**A search over the strain along [001] under uniaxial stress for a target density of TiSiO4 (C2)**

At which strain along [001] under uniaxial stress does TiSiO4 (C2) attain a density of 2.050 g/cm³ within 0.004 g/cm³? I address this question with rigid-ion Morse in LAMMPS 22 Jul 2025. Only the settings 0, +1.5, +3 and +4.5 % could be computed, so the answer has to be chosen from among them.

I start at 0 % and obtain 2.124 g/cm³. At this point my result was too high. It is known that stretching a crystal usually lowers its density, so the next setting I chose was +1.5 %, and it yielded 2.086 g/cm³.

A straight line through the last two runs reaches the target at about +2.9 %. The nearest available setting is +3 %, which gives 2.049 g/cm³. The result agrees with 2.050 g/cm³ within the tolerance, which concluded the search. In total I made three runs.